**Finding the biaxial strain in the (111) plane at which CdS (zinc blende) reaches a target strain normal to the plane**

For CdS (zinc blende), the biaxial strain in the (111) plane is sought at which the strain normal to the plane comes to -2.38 %, with a tolerance of 0.30 %. Each run is a TPSS calculation in VASP 6.6.1. Calculations are available only at -3, -1.5, +1.5 and +3 %.

Beginning at -3 %, the calculation returns 2.62 %. It is known that a crystal that is stretched in a plane usually gets thinner across it. Given a result that is too high, the search continued with -1.5 %, which gave 1.30 %. A straight line through the last two runs reaches the target at about +2.7 %. The nearest available setting is +3 %, which gives -2.49 %. This satisfies the tolerance around the target -2.38 %, and the search concludes after three runs.